### Selection among crystals of four elements by effective electron mass

Calculations with PBE in CP2K 2026.2 are carried out on 14 crystals of four elements, one at a time, to find one with an effective electron mass of 0.66 mₑ, within 0.07 mₑ. Earlier calculations provide the band gap for every candidate, as summarised in the following table.

| candidate | band gap (eV) |
|---|---|
| AlGa2P2N (Imm2) | 0.4 |
| LuNb2AlO8 (Cm) | 3.1 |
| TaBiP4O10 (Pc) | 1.4 |
| NaLaZr2O6 (Pmm2) | 3.5 |
| Zr2HfTiO8 (Cm) | 2.8 |
| Ba2ZrTiO6 (Amm2) | 2.8 |
| ScAlIn2N4 (Cmmm) | 0.8 |
| LiZr2AlO6 (Pmm2) | 2.2 |
| RbKSn2O3 (R-3m) | 1.3 |
| Lu2VAsO8 (I-4m2) | 3.4 |
| LuYGaN3 (Imm2) | 1.0 |
| Al2SnPbO6 (Imm2) | 0.6 |
| BaSi3GeO9 (P-6c2) | 3.9 |
| NaLaTi2O6 (P4/mmm) | 1.9 |

Among crystals of four elements, a larger band gap has mostly been found together with a larger effective electron mass in earlier results, and the search is directed accordingly. For Zr2HfTiO8, the first crystal considered, the calculation gives 0.99 mₑ. This is too high, so a crystal with a smaller band gap is chosen next: NaLaTi2O6, with a band gap of 1.9 eV. It gives 0.61 mₑ. With this result the search is complete after two runs. The crystal matches 0.66 mₑ within the tolerance.